**Searching crystals that contain oxygen for a target band gap**

We search 16 crystals that contain oxygen for a band gap of 1.963 eV within 0.200 eV, calculating each candidate separately with PBE+D3(BJ) in VASP. A prior relaxation with LDA provides the crystal structures for these calculations.

Below, we list the mean atomic mass that is already known for each candidate.

| candidate | mean atomic mass (u) |
|---|---|
| Mg2ZnCdO4 (P3m1) | 36.30 |
| MgSiO3 (R-3) | 20.08 |
| CsKO (half-Heusler) | 62.67 |
| ZnCuO2 (P-4m2) | 40.23 |
| Sr2CuBrO2 (R-3m) | 58.45 |
| Ag2GePbO4 (P-3m1) | 69.95 |
| ZnCdO2 (P-4m2) | 52.45 |
| ZnSnO2 (P-4m2) | 54.02 |
| MgZnO2 (P-4m2) | 30.42 |
| Na2H2SeO (Pm) | 23.83 |
| Zn3SnO4 (C2/m) | 47.36 |
| Ge2N2O (Cmc2_1) | 37.85 |
| Si2N2O (Cmc2_1) | 20.04 |
| Si3GeO8 (C2) | 23.74 |
| Ba2CuBrO2 (R-3m) | 75.02 |
| Al2O3 (C2/m) | 20.39 |

In earlier results, crystals that contain oxygen whose mean atomic mass is higher mostly show a band gap that is smaller. The choice of candidates relies on this. First, we calculate Ag2GePbO4 and obtain 0.000 eV. Since the value is too low, we move to a lower mean atomic mass and calculate ZnSnO2 (54.02 u), which yields 0.000 eV. To raise the value, the next candidate is Mg2ZnCdO4, with a lower mean atomic mass of 36.30 u. It gives 1.064 eV. A straight line through the last two results puts the target at a mean atomic mass of about 21.33 u. Among the remaining candidates, Al2O3 comes nearest (20.39 u), and it gives 4.858 eV. The last two results, joined by a straight line, point to a mean atomic mass of about 32.53 u. Of the candidates left, MgZnO2 lies closest with 30.42 u. It gives 1.821 eV. This crystal reaches the target of 1.963 eV within the tolerance, and the search stops.